Search over biaxial strain in the (001) plane for Al4CoNiRu2 (Cmmm), target density 7.205 g/cm³ within 0.010 g/cm³, using r2SCAN in VASP 6.6.1. Choice of setting is restricted to -3, -2, -1 and 0 %.

First run at 0 %: 7.123 g/cm³.
Because stretching a crystal usually lowers its density and the current value is too low, -2 % is tried next. It gives 7.286 g/cm³.
The last two points, joined by a straight line, give about -1.0 %. Closest available is -1 %, giving 7.206 g/cm³.
That meets the target of 7.205 g/cm³ within tolerance after three runs. Search complete.

Below is every run from this text, in run order.

```
strain (%)  density (g/cm³)
0                     7.123
-2                    7.286
-1                    7.206
```